# Screening crystals of space group R-3m that contain oxygen for a target maximum instantaneous d-shell moment

The target is a maximum instantaneous d-shell moment of 1.79 μB, within 0.04 μB, among 9 crystals of space group R-3m that contain oxygen. The maximum instantaneous d-shell moment is obtained for one candidate at a time from PBEsol+DMFT calculations in w2dynamics 1.1.5 on the bands of Quantum ESPRESSO 7.5. Prior to these calculations, all structures were relaxed with r2SCAN. The calculations assume a paramagnet at 600 K. For each candidate, the maximum lasting d-shell moment has been obtained in earlier calculations. These values are as follows.

```
candidate  max. lasting moment of a d shell (μB)
ZnPdO2                                     0.076
AlCuO2                                     0.007
Mn4C3O                                     2.904
MgPd4O8                                    1.691
CuPtO2                                     0.516
NiPdO2                                     1.068
Zn2PdPtO4                                  0.065
BaNi4O8                                    1.728
MoGeO2                                     0.134
```

Earlier results for crystals of space group R-3m that contain oxygen show that those with a larger maximum lasting d-shell moment mostly have a larger maximum instantaneous d-shell moment. This guides the choice of candidates.

For ZnPdO2, the first candidate, the calculated maximum instantaneous d-shell moment is 0.94 μB.

This is too low, so a crystal with a larger maximum lasting d-shell moment is taken next: NiPdO2, whose maximum lasting d-shell moment is 1.068 μB. It gives 1.53 μB.

A straight line through the last two results puts the target at a maximum lasting d-shell moment of about 1.505 μB. Of the remaining candidates, MgPd4O8 comes nearest (1.691 μB), and it gives 1.77 μB.

The result matches the target of 1.79 μB, so this is the crystal that was looked for.